Search among 10 crystals of three elements for a minimum direct gap of 0.945 eV (tolerance 0.100 eV). Each candidate run separately, SCAN in VASP 6.6.1. Crystal structures were relaxed with r2SCAN before these calculations.

Mean atomic mass of each candidate, already known:

| candidate | mean atomic mass (u) |
|---|---|
| Sc2Si2O7 (Fd-3m) | 23.46 |
| YNbO4 (P2/c) | 40.97 |
| Ca4CCl4 (I4/mmm) | 34.90 |
| Hf3SnO8 (Cmmm) | 65.18 |
| ZnGa2S4 (I-4) | 47.58 |
| MgZn3O4 (R-3m) | 35.56 |
| Ba4Sb2O (I4/mmm) | 115.55 |
| Si2SnO6 (C222) | 30.10 |
| SiGeO4 (P321) | 27.45 |
| AlIn3P4 (Cm) | 61.92 |

The choice of candidates relies on earlier results for crystals of three elements, in which a higher mean atomic mass has mostly come with a smaller minimum direct gap. Ca4CCl4 first. Result 1.112 eV. Too high, so the search moves to a higher mean atomic mass. MgZn3O4, with 35.56 u, gives 2.203 eV. MgZn3O4 moved the result away from the target, against the rule of thumb. Mean atomic mass does not decide alone. Search continues. A crystal with a higher mean atomic mass is needed because the last value is too high. The choice falls on AlIn3P4 (mean atomic mass 61.92 u), which gives 1.550 eV. Above target. The next candidate, Hf3SnO8, has a higher mean atomic mass of 65.18 u and returns 2.644 eV. Away from the target with Hf3SnO8, contrary to what mean atomic mass suggested. Continuing the search. With the result above the target, we chose Ba4Sb2O, which had a higher mean atomic mass at 115.55 u, and got 0.939 eV. That meets the target of 0.945 eV, so this crystal is the one looked for. Stopped after five runs.